### Tuning the density of NiPtSi2 (Pmn2_1) by biaxial strain in the (100) plane

For NiPtSi2 (Pmn2_1), we want the biaxial strain in the (100) plane at which its density equals 9.34 g/cm³ within 0.01 g/cm³. Runs with PBE in VASP settle this. The settings available for the runs were -1.6, -0.8, 0, +0.8 and +1.6 %, and no others.

The search begins at 0 %, with a result of 9.27 g/cm³. The value so far is too low. Since stretching a crystal usually lowers its density, the next setting should lie on the side that corrects this, so we try −0.8 %, which gives 9.34 g/cm³. The result is within the tolerance, so the search is complete after two runs in total.